The task is to find which of 12 crystals of space group P3m1 has a bulk modulus of 86 GPa, within 6 GPa. The bulk modulus is calculated one candidate at a time with PET-MAD-S 1.6 in UPET 0.3.1.

We already have the volume per atom of each candidate from previous calculations. They are:

```
candidate   volume per atom (Å³)
Zn2SeS                      21.1
CdHgTeSe                    32.3
In4AsP3                     26.4
Al4Sb3As                    27.9
WMoSiB                      13.0
Cd3HgTe2S2                  30.2
Ga2InBi3                    34.2
Ga3As2N                     18.8
HfSi2C3                     12.2
AlCuAgIr                    14.4
AlGa4InN6                   11.9
MgCu3Se2S2                  19.9
```

For crystals of space group P3m1, earlier results suggest a trend: the volume per atom and the bulk modulus tend to move in opposite directions, so those with a larger volume per atom mostly have a lower bulk modulus. This guides which one to pick.

1. The search begins with In4AsP3. Its bulk modulus is 63 GPa.
2. The result is below the target. I therefore moved to a crystal with a smaller volume per atom, namely Zn2SeS (21.1 Å³), which gives 67 GPa.
3. Since the value falls short, the next candidate is Ga3As2N, whose volume per atom of 18.8 Å³ is smaller. The result is 85 GPa.

This is close enough to the target of 86 GPa, so the search ends here, after three runs.